Here the goal is a band gap of 1.38 eV for ZnPtO2 (P4/nmm), to within 0.01 eV, by adjusting the biaxial strain in the (001) plane. I did the calculations with SCAN in VASP. I took the crystal structures from an earlier relaxation with rev-vdW-DF2 and did not relax them again. I can only run the calculations at -2.25, -1.5, -0.75 and 0 %, so the answer has to come from one of those settings.

I started at 0 % and got 1.13 eV. A run at one limit of the range gave a value that is too low. The search can only move inward from there. Next comes −1.5 %, with a result of 1.32 eV.

Fitting a straight line to the last two points puts the target near −1.97 %, so I ran the closest available setting, −2.25 %, and got 1.38 eV. That meets the target within the tolerance, after three runs.